Determination of the strain along [001] under uniaxial stress that yields a prescribed minimum direct gap in AlGaInAs3 (Pmm2)

Calculations with PBE0 in VASP are used to find the strain along [001] under uniaxial stress for which AlGaInAs3 (Pmm2) attains a minimum direct gap of 1.97 eV, to within 0.01 eV. The crystal structures had previously been relaxed with PBEsol. The settings considered here are restricted to -0.75, 0, +0.75 and +1.5 %.

The search is begun at +1.5 %, where 1.93 eV is found. The first calculation used the setting at one end of the range and gave a value below the target. The search was accordingly restricted to the remaining side, where 0 % yielded 2.00 eV.

A straight line through the last two runs reaches the target at about +0.64 %. The nearest available setting, +0.75 %, gives 1.97 eV. This lies within the tolerance, and the search was concluded after three runs.

All runs described above are listed in the table below in the order in which they were performed.

| strain (%) | minimum direct gap (eV) |
|---|---|
| 1.5 | 1.93 |
| 0 | 2.00 |
| 0.75 | 1.97 |